This section determines the biaxial strain in the (001) plane that brings the minimum direct gap of Zr2SiGeO8 (I-4) to 4.61 eV within 0.02 eV. The calculations use RPBE in GPAW. The crystal structures used here come from an earlier relaxation with PBEsol. The calculations cover only the settings -3, -2, -1 and 0 %.

At 0 %, the starting point, the calculation yields 4.35 eV.
With the first run at the outermost setting and its value too low, all remaining settings lie on a single side. The calculation therefore continues with -2 %, which yields 4.60 eV.
Here the result reaches the target of 4.61 eV within the tolerance, and the search ends.